Matching a target minimum direct gap in Sc2GaInO6 (R3) by varying the biaxial strain in the (0001) plane

Which biaxial strain in the (0001) plane gives Sc2GaInO6 (R3) a minimum direct gap of 3.891 eV, within 0.009 eV? To find out, we ran PBEsol calculations in VASP at several settings. We were able to run the calculations at -2.25, -1.5, -0.75 and 0 %, and at no other settings.

A first calculation at 0 % gives a value of 3.819 eV. The starting setting was at one end of the range, and the value it produced is too low. This leaves only settings on one side to try. We therefore continue with −0.75 %, which yields 3.890 eV. This lies within the tolerance, which completes the search.